Question: at which share of Ga replaced by Hg does the lattice parameter c of Ga3AsP2 (Cm) reach 11.43 Å, within 0.01 Å? Calculations with GFN1-xTB in tblite are used to find out. We can set up runs at 0, 5.56, 8.33 and 16.67 % and at no other setting.

At 8.33 % the result is 11.49 Å. With the value above target, the next run goes to 16.67 % to see the trend. It gives 11.52 Å. The result moved the wrong way. At 0 %, on the other side, it is 11.36 Å. The runs at 0 % and 8.33 % bracket the target. A run at 5.56 % in between gives 11.43 Å. Target reached, and the search ends after four runs.